**Finding the biaxial strain in the (001) plane that gives KNaPt4Se3S3 (Cm) a set band gap**

We look for the biaxial strain in the (001) plane that brings the band gap of KNaPt4Se3S3 (Cm) to 1.01 eV, to within 0.01 eV, with PBE calculations run in VASP 6.6.1. Only -1.6, -0.8, 0, +0.8 and +1.6 % are available as settings for the runs.

The first run, at 0 %, gives 0.99 eV.

That is too low, and one run does not show which way to go, so a second run follows at +1.6 %: 0.93 eV.

A straight line through the last two results points to roughly −0.53 %. We take −0.8 %, the nearest setting available, and get 1.01 eV.

That meets the target 1.01 eV within the tolerance. Search complete after three runs.